I looked for the strain along [100] under uniaxial stress at which the band gap of BeO (P4_2/mnm) hits 6.98 eV (tolerance 0.01 eV), using PBEsol in the unnamed code. Runs are only available at 0, +1.5, +3 and +4.5 %.

A first run at +1.5 % gives 7.04 eV.

Too high. With one point the direction is unclear, so a second run at +3 % gives 6.98 eV. That is close enough, so the search stops after two runs.